The question: at which biaxial strain in the (100) plane does the maximum zone-centre phonon frequency without LO shift of TaNbV2O10 (Pm) reach 1006.21 cm⁻¹, within 5.00 cm⁻¹? We answer it with r2SCAN calculations in the unnamed plane-wave code. Only -2.4, -1.2, 0, +1.2 and +2.4 % can be used as settings.

Starting at 0 % gives 994.70 cm⁻¹.

That is below the target. A single run cannot tell the direction, so we also try −2.4 %. It gives 1038.47 cm⁻¹.

The results at −2.4 % and 0 % bracket the target. We try −1.2 %, which lies between them. The value is 1019.12 cm⁻¹.

We stop here with no setting found. The results for −1.2 % and 0 % lie on either side of 1006.21 cm⁻¹, and no setting lies between them. Both miss the tolerance. The closest result is 994.70 cm⁻¹, from 0 %. The target would be reached at about −0.6 % on a straight line.